Using UPET with PET-OMat-S, we calculate the Debye temperature of one candidate at a time until one of the 14 crystals that contain silicon comes within 20.0 K of 335.6 K. The table below lists the mean atomic mass of each candidate, which is already known.

| candidate | mean atomic mass (u) |
|---|---|
| ZnSiO3 (R3c) | 28.29 |
| HfTaSi2 (Pmmm) | 103.90 |
| Zr2TiPdSi4 (Pm) | 56.13 |
| La2Ni4Si3Ge (Amm2) | 66.95 |
| Co3PdSi4 (R3) | 49.44 |
| CoNiRuSi6 (I4mm) | 43.02 |
| IrRu3Si4 (Pm) | 75.97 |
| AuSi (NiAs type) | 112.53 |
| Si5SnC6 (P31m) | 27.60 |
| Si5Ge3SnC3 (Cm) | 42.75 |
| CrMoSi2 (P2_1) | 51.03 |
| NbSi2 (P6_422) | 49.69 |
| SiGe3Pb2 (Cm) | 110.06 |
| HgRu2Si (P4/mmm) | 107.70 |

We can use what is known about crystals that contain silicon. In earlier results, those with a higher mean atomic mass mostly had a lower Debye temperature, and we choose the next candidate accordingly.

We begin with CrMoSi2, which gives 545.1 K. Since we are above the target, we move to a higher mean atomic mass. The candidate is IrRu3Si4 (75.97 u), and it gives 477.0 K. That is too high, so we turn to a crystal with a higher mean atomic mass: HfTaSi2, with 103.90 u. It gives 323.1 K. This crystal meets the target of 335.6 K within the tolerance, so it is the one we were looking for. The search took three runs.